In this exercise, we search 13 crystals that contain lanthanum for one with a maximum zone-centre phonon frequency without LO shift of 549.71 cm⁻¹, to within 20.00 cm⁻¹. Each candidate is calculated separately with MACE-MPA-0 in MACE.

Earlier calculations give the mean nearest-neighbour distance of each candidate, listed in the table below.

| candidate | structure | mean nearest-neighbour distance (Å) |
|---|---|---|
| La2PN | P4/mmm | 2.85 |
| LaAs | rock salt | 3.10 |
| La2YScO6 | P-3m1 | 2.31 |
| Cs2La2Sb2O | Imm2 | 2.89 |
| La3Al2RuO9 | Cmmm | 2.05 |
| PaBa2LaO6 | Fm-3m | 2.40 |
| NaLaZr2O6 | Amm2 | 2.14 |
| La2Tl2Sb2O | Imm2 | 2.73 |
| SrLaTi2O6 | I-42m | 2.11 |
| La2ZrTiO7 | Cmc2_1 | 2.05 |
| La2SnPbS6 | I4/m | 2.63 |
| LaClO | P4/nmm | 2.64 |
| Li2LaCd | Heusler | 3.12 |

Earlier results tell us something useful here: among crystals that contain lanthanum, the maximum zone-centre phonon frequency without LO shift is mostly lower when the mean nearest-neighbour distance is larger. The choice of candidates follows this trend.

Starting with Li2LaCd, we get a maximum zone-centre phonon frequency without LO shift of 242.09 cm⁻¹. The value is too low, so we choose La2SnPbS6, which has a smaller mean nearest-neighbour distance of 2.63 Å. The calculation gives 350.34 cm⁻¹. Too low. Next is La2YScO6, whose mean nearest-neighbour distance is smaller, at 2.31 Å. Its result is 539.49 cm⁻¹. The result is within the tolerance, and this crystal is the one the search was after.